## Searching crystals of space group R3m that contain carbon for a wanted band gap

Task: among 8 crystals of space group R3m that contain carbon, find one with a band gap of 2.031 eV, within 0.080 eV. Each candidate is calculated separately with GFN1-xTB in tblite 0.8.0. The crystal structures were relaxed beforehand with r2SCAN, a different method from the one used for these values.

Below, the known mean atomic mass of each candidate is listed:

| candidate | mean atomic mass (u) |
|---|---|
| SiC | 20 |
| MoSi7C8 | 24 |
| Si7GeC8 | 23 |
| HfSi7C8 | 29 |
| NbSi6C7 | 25 |
| TaSi7C8 | 30 |
| Si6SnC7 | 27 |
| Si5Ge4C | 44 |

To pick the next candidate, we use a trend seen in earlier results for crystals of space group R3m that contain carbon: a higher mean atomic mass mostly comes with a smaller band gap. The search begins with HfSi7C8, whose band gap is 1.495 eV. With the value below the target, NbSi6C7 is chosen for its lower mean atomic mass of 25 u. It yields 0.000 eV. Moving to NbSi6C7 took the value away from the target. Since mean atomic mass does not tell the whole story, the search continues. Since the result is too low, we pick a crystal with a lower mean atomic mass, namely Si7GeC8 (23 u), and get 2.101 eV. This crystal matches the target of 2.031 eV within the tolerance, so it is the one we were looking for.